Finding the biaxial strain in the (0001) plane that gives NaLiNb2O6 (R3) a chosen band gap

For NaLiNb2O6 (R3), the band gap depends on the biaxial strain in the (0001) plane. The search seeks a band gap of 3.175 eV, within 0.005 eV. The calculations use FLEUR with PBEsol. The possible settings are -3.6, -2.4, -1.2 and 0 %. Values between them were not calculated.

At 0 %, the first result is 3.134 eV. A result that is too low at an extreme setting leaves settings on one side only. The search therefore continued with −1.2 %. This run gave 3.174 eV. This is within the tolerance, and the search ended.